### Adjustment of the lattice parameter a of TiAlMoC (P-3m1) by variation of pressure

At which pressure does TiAlMoC (P-3m1) attain a lattice parameter a of 3.0101 Å, within 0.0020 Å? The question was addressed by a series of PBEsol calculations in VASP 6.6.1. The runs are restricted to the settings 0, 2, 4 and 6 GPa.

The first run, at 0 GPa, gave 3.0216 Å. It is known that pressure usually shortens the lattice parameters. Because the current value is too high, 2 GPa was chosen next, and it yielded 3.0090 Å.

With 3.0090 Å at 2 GPa, the target is met, and the search ends after two runs. An exact value of 3.0101 Å would be expected at approximately 1.83 GPa, by interpolation between the runs.